**Setting the volume per atom of ZnTe (zinc blende) through control of biaxial strain in the (110) plane**

Calculations with WC in SIESTA serve to establish the biaxial strain in the (110) plane at which ZnTe (zinc blende) attains a volume per atom of 29.13 Å³, within 0.03 Å³. The available runs are restricted to the settings 0, +0.5, +1 and +1.5 %.

The first run, at 0 %, gives 28.80 Å³. As the current value is too low and stretching a crystal usually gives it more volume, the search moves to +0.5 %. The result there is 28.96 Å³. From the last two runs, a linear estimate puts the target at approximately +1.03 %. The next run is therefore at +1 %, the nearest setting available, and gives 29.13 Å³. This lies within the tolerance, and the search is complete after three runs.